**Exercise: choosing from crystals of space group Cm by transverse speed of sound**

We searched among 8 crystals of space group Cm for one with a transverse speed of sound of 2.21 km/s, within 0.06 km/s, calculating the transverse speed of sound of one candidate at a time with PBEsol in the unnamed code.

Each candidate's mean nearest-neighbour distance had been calculated earlier. The values were as follows.

| candidate | mean nearest-neighbour distance (Å) |
|---|---|
| Zn2AlAgSO3 | 1.953 |
| FeCoNi4Pt3 | 2.524 |
| AlGaInAs3 | 2.478 |
| W2P3N | 2.033 |
| In3Ag3TeSe5 | 2.743 |
| TaAg2Pt2 | 2.733 |
| Cd3HgTeSe2S | 2.602 |
| Al5GaAs3P3 | 2.390 |

Earlier data on crystals of space group Cm showed a larger mean nearest-neighbour distance mostly paired with a lower transverse speed of sound. The next candidate was chosen with this in mind.

Starting with W2P3N, we found a transverse speed of sound of 3.19 km/s. Being too high, the result led to the choice of AlGaInAs3, a crystal with a larger mean nearest-neighbour distance of 2.478 Å, which yielded 2.68 km/s. Since the last result was too high, a candidate with a larger mean nearest-neighbour distance was taken. For TaAg2Pt2 (2.733 Å), 2.22 km/s was obtained. The result was within the tolerance of the target, which identified this crystal as the one sought.